Determination of the strain along [100] under uniaxial stress that gives Cu2GeSe3 (Cc) a prescribed uniaxial stress

The uniaxial stress of Cu2GeSe3 (Cc) depends on the strain along [100] under uniaxial stress. The setting at which it reaches −0.4 GPa, within 0.1 GPa, is located here by calculations with PBEsol in GPAW 26.7.0. It should be understood that results can be obtained solely at -1, -0.5, +0.5 and +1 %.

The search begins at +0.5 %, where the value obtained is 0.4 GPa.

The next run uses −0.5 % and gives −0.4 GPa. This setting was chosen because the value so far was too high, and more stretching needs more tensile stress.

The deviation from the target is within the tolerance, and the search ends here.